Finding the pressure at which Ti2CS2 (I4/mmm) reaches a target volume per atom

Question: what pressure gives Ti2CS2 (I4/mmm) a volume per atom of 14.525 Å³, within 0.100 Å³? The runs below use PBE+D3(BJ) as implemented in the unnamed code. Runs are available at 0, 2, 4, 6 and 8 GPa and at no other settings.

Run one, at 6 GPa: 14.910 Å³.

So far the result is too high. Because pressure lowers the volume per atom, the next run used 8 GPa. It gives 14.563 Å³.

This meets the target within the tolerance, which ends the search after two runs.